### Finding a crystal with the right effective electron mass among sheets that contain tellurium

Let's find a crystal among 9 sheets that contain tellurium whose effective electron mass is 0.106 mₑ, within 0.010 mₑ. We run GPAW 26.7.0 with LDA on one candidate at a time. The crystal structures were relaxed beforehand with r2SCAN+D3(BJ), and these calculations start from those structures.

The table below lists the band gap for each candidate, taken from earlier calculations.

```
candidate            form  band gap (eV)
BiSb5Te7Se2  single layer           0.62
Ga4TeSeS2        2 layers           0.92
BiSb5Te9     single layer           0.70
BiSb3Te5Se       2 layers           0.42
Sb6Te4Se4S       2 layers           0.39
W3MoTeS7     single layer           1.59
Bi3SbTe3Se3      2 layers           0.45
WTeSe            2 layers           0.82
In4TeSeS2        2 layers           0.96
```

We can use a trend from earlier results: among sheets that contain tellurium, the band gap and the effective electron mass mostly rise together. So when the effective electron mass should be larger, we pick a candidate whose band gap is larger.

First up is Ga4TeSeS2, with an effective electron mass of 0.174 mₑ. The result exceeds the target, so a smaller band gap is needed. BiSb5Te7Se2 has 0.62 eV and gives 0.109 mₑ. This result is close enough to 0.106 mₑ, which makes it the crystal we were after.